Crystals that contain yttrium: selection by transverse speed of sound

Among 13 crystals that contain yttrium, a crystal is sought whose transverse speed of sound is 3.755 km/s, within 0.090 km/s. Each candidate is calculated in turn with MACE-MPA-0, using MACE. From earlier calculations, the candidates have the following values of volume per atom.

| candidate | volume per atom (Å³) |
|---|---|
| Y4P2O3 (P-6m2) | 18.53 |
| YAl3O6 (Pm) | 11.33 |
| Y2GeSnO7 (Cm) | 15.36 |
| Y3C2I (P-3m1) | 21.45 |
| Y2TeO6 (R-3) | 17.66 |
| LaYAu2O4 (P-6m2) | 18.29 |
| YInN2 (P4/mmm) | 14.00 |
| LuYBiSb (R3m) | 30.03 |
| Y4HfTi2SnO14 (C2/m) | 12.61 |
| Y2ScGaN4 (R3m) | 12.64 |
| KYSn2O6 (Fm-3m) | 13.47 |
| YWO4 (Cmmm) | 13.64 |
| YSc4GaN6 (P2/m) | 11.83 |

Among crystals that contain yttrium, a larger volume per atom has in earlier results mostly gone with a lower transverse speed of sound. The search makes use of this. The search begins with LaYAu2O4. Its transverse speed of sound is calculated as 1.893 km/s. As the value is below the target, YAl3O6 is tried next, having a smaller volume per atom (11.33 Å³). It yields 3.674 km/s. This matches the target of 3.755 km/s within the tolerance, so the search is complete.